This section determines the biaxial strain in the (001) plane for which the density of WMo3O12 (Pm) is 5.32 g/cm³ within 0.01 g/cm³. All runs use rVV10 in VASP. Runs are available at -2.4, -1.2, 0, +1.2 and +2.4 % and at no intermediate or further settings.

At −1.2 %, the first calculation gives 5.39 g/cm³. Because stretching a crystal usually lowers its density, a value that is too high indicates which side to search. The next setting was 0 %, and the result was 5.36 g/cm³.

From the last two runs, a linear estimate gives roughly +1.6 %. The next run is therefore at +1.2 %, the nearest possible setting, and gives 5.32 g/cm³. The result is within the tolerance, which ends the search. In total, three runs were needed.